The search looks for the biaxial strain in the (0001) plane that brings the band gap of BaCd2P2 (P-3m1) to 1.233 eV within 0.007 eV, using HSE06 calculations in PySCF. Structure relaxation was done separately, with PBE. Calculations can be run at -0.8, 0, +0.8 and +1.6 % and at no other settings.

Starting at 0 %, the result is 1.214 eV. The result lies below the target, and a single run gives no direction. The run at +0.8 % gives 1.169 eV. The direction was wrong. A run at -0.8 %, on the other side, gives 1.236 eV. That is close enough to 1.233 eV, and no further runs are made. Interpolated setting for exactly 1.233 eV: about -0.691 %.